Candidates: 11 crystals that contain cadmium. Wanted: a band gap of 1.6 eV, allowing 0.1 eV. Each is calculated in turn with B3LYP in PySCF. The crystal structures used here come from relaxations done with PBE. Before starting, the mean atomic mass of each crystal is available, as follows.

| candidate | structure | mean atomic mass (u) |
|---|---|---|
| CdTe | P3_121 | 120.00 |
| CdSe | zinc blende | 95.69 |
| Cd3HgTe4 | Pm | 131.03 |
| In2CdSe4 | I-42m | 93.99 |
| CdPbTeS | Pmmn | 119.82 |
| Cd2SeS | P6_3mc | 83.96 |
| Cd3SeS2 | P3m1 | 80.05 |
| Cd2AsCl | P3m1 | 83.80 |
| CdS | wurtzite | 72.23 |
| Cd4SeS3 | P3m1 | 78.10 |
| CdSe | wurtzite | 95.69 |

In earlier results for crystals that contain cadmium, a smaller band gap was mostly found together with a higher mean atomic mass. This steers the choice.

First candidate: In2CdSe4, band gap 1.8 eV. Since the last result is too high, tried CdSe (zinc blende) (a higher mean atomic mass, 95.69 u) and got 1.6 eV. This is the crystal sought (target 1.6 eV). Search stopped after two runs.